Target: a band gap of 0.986 eV for W3MoTe4Se4 (P3m1), within 0.010 eV. The setting varied is biaxial strain in the (0001) plane, and each run uses HSE06@PBE in GPAW 26.7.0. All structures were relaxed with rev-vdW-DF2 before these calculations. Runs can be performed only at -3, -2, -1 and 0 %.

The first run, at -1 %, gives 0.891 eV. The value is too low. With only one run the direction is unknown, so a second run follows at -3 %, giving 0.986 eV. That meets the target of 0.986 eV within the tolerance, and the search stops after two runs.